This section looks for a crystal among 15 crystals of space group P4/mmm whose transverse speed of sound is 3.87 km/s, within 0.10 km/s. Candidates are calculated one after another with PBEsol in the unnamed plane-wave code. Listed below is the volume per atom of the candidates, as found in earlier calculations.

| candidate | volume per atom (Å³) |
|---|---|
| NbVC2 | 10.010 |
| ZrHfV2N4 | 10.287 |
| Al3NiAg2 | 14.470 |
| NbMo3 | 15.793 |
| ZnNiRu2 | 12.627 |
| ZrNbN2 | 11.129 |
| LaYAl2O6 | 10.331 |
| TaNbAg2 | 16.852 |
| HfTiN2 | 10.480 |
| Al2GaCo3 | 11.310 |
| Ti2NbRu3 | 14.551 |
| TiAl5Co | 14.983 |
| TaNb | 17.592 |
| MgNbPt2 | 15.623 |
| Sr3MgO4 | 15.346 |

Within crystals of space group P4/mmm, earlier results point to a lower transverse speed of sound for those with a larger volume per atom, in most cases. This serves as a guide in the search. The first candidate is ZnNiRu2, and its transverse speed of sound comes out as 2.28 km/s. With the result too low, NbVC2 follows, having a smaller volume per atom of 10.010 Å³. It gives 5.58 km/s. A straight line through the last two results puts the target at a volume per atom of about 11.366 Å³. Of the remaining candidates, Al2GaCo3 comes nearest (11.310 Å³), and it gives 3.85 km/s. The target of 3.87 km/s is met by Al2GaCo3, at 3.85 km/s, and the search ends after three runs.